Screening of crystals of space group C2/m for a prescribed Young's modulus

Target: Young's modulus of 60.10 GPa, tolerance 10.00 GPa. Candidates: 9 crystals of space group C2/m. Method: PET-OMAD-S. Program: UPET. Calculations are made one candidate at a time.

The candidates and their formation energy, as obtained in earlier calculations:

```
candidate       formation energy (eV/atom)
Zr6Al5Ga                            -0.483
Hf3CN2                              -1.695
K4AlAgSn2                           -0.147
Cd3Pb9Te6Se4S2                      -0.423
ZrNb7N8                             -1.309
Li4Sc2TaNbS8                        -1.495
Na3ScIn2S6                          -1.190
Y9Sc2InN12                          -1.723
Al5Ga2                               0.013
```

For crystals of space group C2/m, earlier results indicate that formation energy and Young's modulus mostly move in opposite directions: a higher formation energy goes with a lower Young's modulus. This relation is used to select candidates.

For Hf3CN2, the first crystal calculated, the Young's modulus comes out as 409.63 GPa. Above target. Selecting a higher formation energy: Al5Ga2, formation energy 0.013 eV/atom, result 60.09 GPa. This is the crystal that was looked for. No further candidates are examined.